## Adjustment of share of Al replaced by Ga to meet a longitudinal speed of sound specification for Al2O3 (R-3c)

The task is to locate the share of Al replaced by Ga at which Al2O3 (R-3c) reaches a longitudinal speed of sound of 8.0 km/s, with a tolerance of 0.2 km/s. Calculations were done with PBEsol in VASP 6.6.1. Only the following settings can be checked: 0, 25, 50, 75 and 100 %.

A first calculation at 25 % returns 9.5 km/s. That is too high, and one run does not show which way to go. A second run at 75 % gives 7.9 km/s. That is within tolerance of the target, so the search stops here.